# Searching films that contain arsenic for a target electron affinity

We search among 13 films that contain arsenic for one with an electron affinity of 4.038 eV within 0.050 eV, computing one candidate at a time with HSE06@PBE in GPAW. The structures come from a prior relaxation with PBE. Earlier calculations give the band gap for every candidate, as the following table shows.

| candidate | crystal structure | film | band gap (eV) |
|---|---|---|---|
| Al3Ga3Sb3As2P(10-10) | P31m | 6.3 Å | 0.945 |
| Sr4As2O(100) | I4/mmm | 9.7 Å | 1.052 |
| AlGa3As2P2(010) | Cm | 4.0 Å | 2.524 |
| Al4SbAsP2(010) | Cm | 10.1 Å | 1.323 |
| Al2Ga3As3P2(100) | Imm2 | 4.0 Å | 2.567 |
| Ga3AsP2(11-20) | P3m1 | 5.9 Å | 1.081 |
| In3AsP2(100) | I-4m2 | 6.4 Å | 1.180 |
| Al5Ga5In5As9P6(010) | – | 10 Å, P at the surface | 1.451 |
| ZnAs(010) | Pbca | 7.3 Å | 1.657 |
| Al4GaAs2P3(100) | Imm2 | 7.9 Å | 2.038 |
| Al6SbAs4P(010) | Cm | 12.3 Å | 1.516 |
| AlGa5As6(010) | Cm | 18.3 Å | 1.424 |
| AlGa2AsP2(11-20) | P3m1 | 5.9 Å | 1.130 |

Among films that contain arsenic, a larger band gap has mostly gone together with a smaller electron affinity in earlier results, and the search makes use of this. We begin with Al3Ga3Sb3As2P(10-10) and find 4.416 eV. Too high. Next comes In3AsP2(100), with a larger band gap of 1.180 eV. We obtain 4.271 eV. Drawing a straight line through the last two results, we expect the target at a band gap of about 1.558 eV. The nearest candidate left is Al6SbAs4P(010) (1.516 eV), which yields 4.044 eV. We accept Al6SbAs4P(010), which gives 4.044 eV and thus meets the target after three runs.